I used PET-OMat-S in UPET to find which of 10 crystals of space group I-4m2 reaches a bulk modulus of 48.1 GPa. The tolerance was 5.0 GPa, and each run covered one candidate. I looked up the mean nearest-neighbour distance for each candidate in earlier calculations. The table below lists them.

```
candidate   mean nearest-neighbour distance (Å)
Al2InSb2As                                 2.64
Ga2InSb3                                   2.73
Ga2InP3                                    2.43
Sc2AgAsSe2                                 2.62
AlGa4As3P2                                 2.43
Ga2InAs3                                   2.53
MgCdNi4O8                                  1.94
Zn3SeS2                                    2.39
TaFeO4                                     2.00
CoNiB2                                     1.94
```

Among crystals of space group I-4m2, a larger mean nearest-neighbour distance mostly goes with a lower bulk modulus. That is what earlier results show. It guided my choice here. The first candidate is TaFeO4. Its bulk modulus comes out as 166.7 GPa. The value is too high. Next came Ga2InP3, with a larger mean nearest-neighbour distance of 2.43 Å. That gives 69.5 GPa. From the last two runs, a linear estimate gives a mean nearest-neighbour distance of roughly 2.52 Å. Ga2InAs3 has 2.53 Å, the nearest of those left. The result is 55.1 GPa. A straight line through the last two results puts the target at a mean nearest-neighbour distance of about 2.58 Å. Sc2AgAsSe2 comes nearest among those left, at 2.62 Å. It gives 48.4 GPa. So this is the crystal that meets 48.1 GPa.